### A target shear modulus among crystals that contain oxygen

Of 8 crystals that contain oxygen, one is sought whose shear modulus is 96.13 GPa, within 3.00 GPa. Runs use SevenNet-0 in SevenNet, one candidate after another. The table lists the volume per atom for each candidate, taken from earlier calculations.

| candidate | volume per atom (Å³) |
|---|---|
| BaHfO2 (R3m) | 20.5 |
| Ti3NbO8 (C222) | 12.2 |
| Li4MgZnSiGeO8 (Pm) | 10.9 |
| CaCdH2Cl2O2 (P3m1) | 16.4 |
| MgMnO2 (P3m1) | 13.2 |
| SiGeSn2O8 (Cmm2) | 10.7 |
| ScZnAlO4 (R3m) | 11.1 |
| Si2GeSnO8 (C2/m) | 9.5 |

Earlier results suggest a rule for crystals that contain oxygen. Those with a larger volume per atom mostly show a lower shear modulus, and the next candidate is picked accordingly. The search starts with Si2GeSnO8, whose shear modulus comes out at 132.58 GPa. Too high. The next candidate should have a larger volume per atom, so Ti3NbO8 (12.2 Å³) is tried. It gives 36.84 GPa. A straight line through the two latest results meets the target at a volume per atom of about 10.5 Å³. SiGeSn2O8 (10.7 Å³) is the nearest still untried, and it gives 105.24 GPa. Linear estimate from the last two results: a volume per atom of about 10.9 Å³. The closest remaining candidate is Li4MgZnSiGeO8, at 10.9 Å³. It gives 41.36 GPa. Nothing suitable turned up in four runs. The guiding rule, applied to the results to date, places the volume per atom between 10.7 Å³ and 10.9 Å³. No untested candidate lies in that interval. The closest value was that of SiGeSn2O8, at 105.24 GPa.